## Locating the biaxial strain in the (001) plane at which Ba3ZrTi2O9 (Pmm2) reaches a target mean nearest-neighbour distance

This section describes a search: at which biaxial strain in the (001) plane does the mean nearest-neighbour distance of Ba3ZrTi2O9 (Pmm2) come to 2.150 Å, within 0.001 Å? The calculations were done with r2SCAN, using VASP 6.6.1. The choice is limited to 0, +1.2, +2.4 and +3.6 %. Runs at other settings are not possible.

Our starting point is +2.4 %, which gives 2.142 Å. The result so far is too low, and stretching a crystal usually moves its atoms apart. On that basis the search continues with +3.6 %, which returns 2.150 Å. The result lies within the tolerance, which completes the search after two runs.